# Search over biaxial strain in the (001) plane for a chosen density of ZnPtO2 (P4/nmm)

For ZnPtO2 (P4/nmm) I look for the biaxial strain in the (001) plane that brings the density to 9.90 g/cm³, give or take 0.01 g/cm³, using rev-vdW-DF2 in VASP. The settings available to me are -2.25, -1.5, -0.75 and 0 %, and no others.

I start at 0 %, which gives 9.81 g/cm³.
The last result is too low, and stretching a crystal usually lowers its density. I therefore chose -0.75 % as the next setting. Result: 9.90 g/cm³.
The result matches the target of 9.90 g/cm³ closely enough, so I end the search.